The question to be answered is at which share of Sc replaced by La the mean nearest-neighbour distance of ScAs (rock salt) reaches 2.72 Å, within 0.02 Å. It is answered by calculations with PBEsol in Quantum ESPRESSO 7.5. The settings at which a calculation may be performed are restricted to 0, 25, 50, 75 and 100 %.

The search is begun at 75 %, where 2.99 Å is found. A value above the target is obtained, and a second point is needed to see the trend. At 100 %, the result is 3.06 Å. A step in the opposite direction is required, and so 50 % is chosen. It yields 2.90 Å. The change was in the right direction but too small. A run at 25 %, further along, yields 2.82 Å. Since the last step did not go far enough, 0 % is tried next, in the same direction. The result is 2.71 Å. The target of 2.72 Å is thus met within the tolerance, and the search is complete after five runs. Interpolation between the calculated points places exactly 2.72 Å at roughly 2.3 %.